Tuning the density of states near the Fermi level of Ti4Al2CN (P-3m1) by thickness of a film with (10-10) faces

Runs with LDA in CP2K 2026.2 search for the thickness of a film with (10-10) faces that brings the density of states near the Fermi level of Ti4Al2CN (P-3m1) to 0.730 states/eV per atom, within 0.007 states/eV per atom. Structures come from an earlier relaxation with PBEsol. At 5.2, 7.8, 10.4 and 13 Å a run is possible, and at no other setting.

Starting at 5.2 Å yields 0.825 states/eV per atom. Already at an end of the range, the first run gave a value that is too high. That leaves settings on one side only. Next is 10.4 Å, which gives 0.716 states/eV per atom. With the target bracketed by 5.2 Å and 10.4 Å, 7.8 Å is tried next. Result: 0.734 states/eV per atom. Close enough to 0.730 states/eV per atom. The search stops after three runs.

The table gives every run, in order of execution.

```
thickness (Å)  DOS within 0.2 eV of the Fermi level (states/eV per atom)
5.2                                                                0.825
10.4                                                               0.716
7.8                                                                0.734
```